Crystals that contain tungsten screened for a target shear modulus

The task is to find, among 10 crystals that contain tungsten, a crystal with a shear modulus of 75 GPa, within 4 GPa. Candidates are calculated one after another with PET-OMAD-S in UPET 0.3.1. Earlier calculations give the formation energy for each candidate, as shown below.

```
candidate    structure  formation energy (eV/atom)
WMo3N4           P-6m2                      -0.588
V3Al2WC2          P3m1                      -0.461
PdWSi               Cm                      -0.190
W2MoSi6           Immm                      -0.496
ZrVWC2             R3m                      -0.438
ZrW2       cubic Laves                      -0.134
Zr2VWN4             Cm                      -1.150
Hf2TiWSi8         C222                      -0.549
VWN2              Pmm2                      -0.926
NbWMo2Si8        I-4m2                      -0.549
```

In earlier results for crystals that contain tungsten, the formation energy and the shear modulus mostly move in opposite directions: a higher formation energy goes with a lower shear modulus. This is used to select the next candidate.

For V3Al2WC2, taken first, the result is 118 GPa.

Too high. We move to a higher formation energy and take ZrW2, whose formation energy is -0.134 eV/atom. The result is 73 GPa.

The result falls within the tolerance, and the search among the crystals stops here after two runs.